For TiO2 (P4_2/mnm), the question was at which biaxial strain in the (100) plane its volume per atom would equal 10.400 Å³, to within 0.030 Å³. Runs with r2SCAN in the unnamed plane-wave code were made to answer it. Runs could be performed only at -3, -1.5, 0, +1.5 and +3 %.

The first run, at −3 %, gave 10.139 Å³. The result up to this point had been too low. As stretching a crystal usually gives it more volume, −1.5 % lay on the side that should correct this, and it gave 10.279 Å³. A straight line through the last two runs reached the target at about −0.2 %. The nearest available setting was 0 %, which gave 10.402 Å³. That value was close enough to 10.400 Å³, and no further runs were made. In total the search took three runs.